## Finding the pressure that gives AlN (wurtzite) a chosen bulk modulus

The bulk modulus of AlN (wurtzite) is to be brought to 219.5 GPa, within 4.0 GPa, by choosing the pressure. PBEsol calculations in Quantum ESPRESSO 7.5 are used. The possible settings are 0, 5, 10, 15 and 20 GPa. Values between them were not calculated.

The first run, at 0 GPa, gives 201.9 GPa.

A result that is too low at an extreme setting leaves settings on one side only. The search therefore continued with 10 GPa. This run gave 240.0 GPa.

A linear estimate from the last two runs puts the target near 4.6 GPa. The closest setting is 5 GPa, which gives 221.2 GPa.

This is close enough to the target. The search took three runs in all.